Ag (fcc): finding the right biaxial strain in the (001) plane for a target electron mean free path at 300 K

We want the electron mean free path at 300 K of Ag (fcc) at 53.8 nm, within 0.1 nm, and need the biaxial strain in the (001) plane that gets us there. Method: PBEsol, program: the unnamed code. The available settings are limited to -3, -2, -1 and 0 %, and the answer must be sought among these.

The first run, at 0 %, gives 52.6 nm. Since the first run already used an extreme setting and its value was too low, the search can only move one way. −1 % is next and gives 53.2 nm. A straight line through the last two runs hits the target at about −2.0 %. The nearest available setting is −2 %, which gives 53.8 nm. Close enough to 53.8 nm, so we're done.